Among 10 films with (001) faces, we want one with an ionisation energy of 8.05 eV, accepting a deviation of up to 0.10 eV. The candidates are run one by one with r2SCAN in the unnamed plane-wave code.

Below are the values of band gap for all candidates, as obtained in earlier calculations.

\begin{tabular}{lrrr}
\hline
candidate & crystal structure & film & band gap (eV) \\
\hline
Mg4Zn3O7(001) & C2/m & 13.4 Å & 2.236 \\
HfTe2(001) & Fd-3m & 8.4 Å & 0.280 \\
Ga2O3(001) & C2/m & 11.3 Å & 1.775 \\
LaBiO4(001) & – & 10 Å, O at the surface & 1.127 \\
WPbO4(001) & I4\_1/a & 6.0 Å & 4.014 \\
ZnMoO4(001) & P2/c & 9.7 Å & 3.112 \\
GaInO3(001) & C2/m & 5.9 Å & 1.250 \\
LuGaO3(001) & C2/m & 17.9 Å & 2.273 \\
TiO2(001) & P2\_1/c & 10.0 Å & 3.195 \\
Li2O(001) & Pnma & 11.7 Å & 3.110 \\
\hline
\end{tabular}

Earlier results for films with (001) faces show that those with a larger band gap mostly have a higher ionisation energy. We use this to guide the choice of candidates. A first run for LuGaO3(001) yields 6.59 eV. That is too low, so the next candidate should have a larger band gap. We chose TiO2(001), whose band gap is 3.195 eV, and it gives 8.03 eV. The result lies close enough to 8.05 eV, which makes this crystal the one we wanted. The search ended after two runs.